A target mean nearest-neighbour distance among crystals of space group P6_3/mmc

One candidate at a time, the mean nearest-neighbour distance of 10 crystals of space group P6_3/mmc is calculated with r2SCAN in the unnamed plane-wave code until one comes to 2.394 Å within 0.020 Å.

The table gives the known mean atomic mass for every candidate.

```
candidate	mean atomic mass (u)
ZrAs	83
SrIrAs	118
SrTiO3	37
Sc3GeC2	39
SrNiS3	48
Pd	106
CdSiPb	116
ScTlS2	78
Ta2AlC	100
Ti2SiN	34
```

Earlier results suggest that, within crystals of space group P6_3/mmc, the mean nearest-neighbour distance is mostly larger where the mean atomic mass is higher. This informs the next choice.

The search starts with ScTlS2, which gives 2.750 Å. As the value is above the target, Ti2SiN is chosen next for its lower mean atomic mass of 34 u. It yields 2.226 Å. Drawing a straight line through the last two points gives a mean atomic mass of roughly 48 u. Nearest among the rest is SrNiS3 (48 u), yielding 2.459 Å. By a linear estimate, the target corresponds to a mean atomic mass of about 44 u. Of the remaining candidates, Sc3GeC2 is closest at 39 u. Its result is 2.390 Å. The result is close enough to the target, and the search among crystals stops here.